### Searching over the biaxial strain in the (0001) plane for a wanted maximum zone-centre phonon frequency without LO shift of TlBiS2 (R-3m)

The maximum zone-centre phonon frequency without LO shift of TlBiS2 (R-3m) depends on the biaxial strain in the (0001) plane. We look for the biaxial strain in the (0001) plane that gives 225.0 cm⁻¹, within 0.5 cm⁻¹. For this we run PBE calculations in CP2K. The runs are limited to -0.75, 0, +0.75 and +1.5 %.

We begin with 0 %. This gives 230.9 cm⁻¹. We are above the target. With one run, the trend is unknown. The next run is at +1.5 % and gives 224.8 cm⁻¹. This result matches 225.0 cm⁻¹ within the tolerance. So the search is complete. Interpolation gives a finer answer. Exactly 225.0 cm⁻¹ would need about +1.451 %.